The task is to find, among 8 films with (11-20) faces, a crystal whose ionisation energy is 6.2 eV, to within 0.1 eV. Each candidate is calculated in turn with revPBE+D3(BJ) in VASP. Before these calculations, the structures had been relaxed with another method, PBEsol.

We begin with what is already known. Earlier calculations provide the band gap for every candidate, and these values are collected here.

| candidate | crystal structure | film | band gap (eV) |
|---|---|---|---|
| Ca2BrCl3(11-20) | P-6m2 | 11.8 Å | 4.33 |
| Li2AlAuAs2(11-20) | R3m | 8.5 Å | 0.60 |
| KHgSb(11-20) | P6_3/mmc | 9.6 Å | 0.83 |
| AlAuTe2(11-20) | R3m | 4.5 Å | 2.02 |
| Al4SbAsP2(11-20) | R3m | 4.0 Å | 1.96 |
| GaInN2(11-20) | P3m1 | 8.4 Å | 0.82 |
| GaInP2(11-20) | P3m1 | 8.0 Å | 1.74 |
| CaLiGaAs2(11-20) | P3m1 | 8.3 Å | 0.72 |

The choice is guided by earlier results for films with (11-20) faces. In these, a larger band gap mostly comes with a higher ionisation energy. We begin with Li2AlAuAs2(11-20). Its ionisation energy comes out as 3.9 eV. As the value falls short of the target, a crystal with a larger band gap is chosen next. This is Ca2BrCl3(11-20), at 4.33 eV, and the result is 6.2 eV. With this result the search ends: this crystal is the one that was looked for.